# Search among crystals of space group R3m for a prescribed minimum direct gap

Which of 11 crystals of space group R3m has a minimum direct gap of 2.8 eV within 0.1 eV? To answer this, the minimum direct gap was calculated candidate by candidate using PBEsol in FLEUR MaX-R8.1. Prior to these calculations, the crystal structures were relaxed with LDA. The candidates and their known values of mean atomic mass are given in the table below.

\begin{tabular}{lr}
\hline
candidate & mean atomic mass (u) \\
\hline
Pb4Te2SeS & 149.38 \\
K2TaNbO6 & 44.80 \\
GeS & 52.34 \\
CdPbSe2 & 119.39 \\
CaSnO3 & 41.36 \\
RbKIBr & 82.84 \\
CdPbTe2 & 143.70 \\
MgHgSe2 & 95.71 \\
BaTiO3 & 46.64 \\
Sc2GaIn2N5 & 45.93 \\
MgZnSe2 & 61.91 \\
\hline
\end{tabular}

The choice of candidates relied on earlier results for crystals of space group R3m, in which the minimum direct gap is mostly smaller where the mean atomic mass is higher.

The first candidate is Sc2GaIn2N5, with a minimum direct gap of 2.0 eV.

The value lies below the target. CaSnO3, whose mean atomic mass is lower at 41.36 u, was calculated next and gives 2.8 eV.

CaSnO3 yields 2.8 eV and thus reaches the target of 2.8 eV after two runs.